Searching crystals of space group P6/mmm for a target mean nearest-neighbour distance

We sought to identify which of 10 crystals of space group P6/mmm has a mean nearest-neighbour distance of 2.0284 Å, to within 0.0200 Å, by calculating the mean nearest-neighbour distance of one candidate at a time with PET-OMat-S in UPET.

The mean atomic mass of every candidate is known in advance and is given in the following table.

| candidate | mean atomic mass (u) |
|---|---|
| RhPb | 155.06 |
| HfPt6Si6 | 116.73 |
| InBi2 | 177.59 |
| PrNi2Si3 | 57.09 |
| LaAg2 | 118.22 |
| CaNi5 | 55.59 |
| Li3N | 8.71 |
| EuAl9Co2 | 42.72 |
| LaRu3Sn2 | 113.26 |
| La2Al3Ga3Pd4 | 82.80 |

In previous work on crystals of space group P6/mmm, crystals with a higher mean atomic mass were found for the most part to have a larger mean nearest-neighbour distance. This observation informed the order in which candidates were examined.

The initial candidate was La2Al3Ga3Pd4, whose mean nearest-neighbour distance came out at 2.7423 Å.

Since the value was too high, Li3N was calculated next, its mean atomic mass of 8.71 u being lower. The result was 2.0162 Å.

This crystal thus satisfies the target of 2.0284 Å and concludes the search.